The question addressed by these HSEsol calculations in VASP is at which share of Hf replaced by Zr the electron affinity of Hf2TeSe2S (single layer) equals 4.77 eV, within a tolerance of 0.01 eV. Structural relaxation was carried out in advance with r2SCAN, and the values were calculated for those structures. Only the settings 0, 25, 50, 75 and 100 % were available for the runs.

At 75 %, the first calculation gives a value of 4.89 eV. The first value lies above the target, but with only one point the direction is unclear. A second run at 100 % gives 4.91 eV.

The last step took the value further from the target, so 25 %, on the other side, is tried next, with a result of 4.82 eV. Since the change was in the right direction but too small, the next calculation goes further, to 0 %, and gives 4.77 eV. This is within the tolerance of the target, so the search ends here.

The table below lists all runs described above, in the order in which they were made.

```
share replaced (%)  electron affinity (eV)
75                                    4.89
100                                   4.91
25                                    4.82
0                                     4.77
```